### Picking a crystal from crystals that contain cadmium by its formation energy

We search 13 crystals that contain cadmium for a formation energy of −0.3636 eV/atom, within 0.0700 eV/atom, running r2SCAN in VASP for one candidate at a time.

For each candidate, the mean nearest-neighbour distance from earlier calculations is listed here.

| candidate | mean nearest-neighbour distance (Å) |
|---|---|
| GaCd2AgS4 (I-42m) | 2.39 |
| Mg2Zn5CdO8 (P1) | 1.98 |
| Cd2Pb2TeSeS2 (Amm2) | 2.70 |
| Mg2CdHgSeS3 (Amm2) | 2.50 |
| CdPtTeSe (P4/mmm) | 2.79 |
| Ga4CdSb4Se (R3m) | 2.62 |
| CdZnS2 (I-42d) | 2.39 |
| ZnCdSn2Sb4 (I-4) | 2.72 |
| CdHg2C3N6 (C2/m) | 1.53 |
| CdCuSiGeO6 (R3) | 1.87 |
| Mg2CdWO6 (Imm2) | 1.93 |
| ZnCdO2 (R3m) | 2.02 |
| CdHg3S4 (R3m) | 2.56 |

Earlier results for crystals that contain cadmium point to a trend. A larger mean nearest-neighbour distance mostly comes with a higher formation energy, so we pick candidates accordingly. The calculation for ZnCdO2, our first candidate, gives a formation energy of −1.3588 eV/atom. The result is below the target, which points to a crystal with a larger mean nearest-neighbour distance. For CdHg3S4, with a mean nearest-neighbour distance of 2.56 Å, the value obtained is −0.3432 eV/atom. The result is close enough to −0.3636 eV/atom, so we have found the crystal we were after.